## VCu3S4 (P-43m): strain along [001] under uniaxial stress required for a target minimum direct gap

The strain along [001] under uniaxial stress is sought at which VCu3S4 (P-43m) has a minimum direct gap of 1.270 eV, within 0.009 eV, using calculations with LDA in GPAW with local orbitals. The crystal structures had been relaxed beforehand with PBEsol. Calculations are available only at 0, +1.2, +2.4 and +3.6 %.

A first calculation at +3.6 % gives 1.200 eV. The first run, at the extreme end of the available settings, gives a value below the target, so only the settings on one side remain. The next is +2.4 %, which gives 1.271 eV.

The search thus ends after two runs, the target of 1.270 eV being met within the tolerance. An interpolation between the runs places exactly 1.270 eV at about +2.42 %.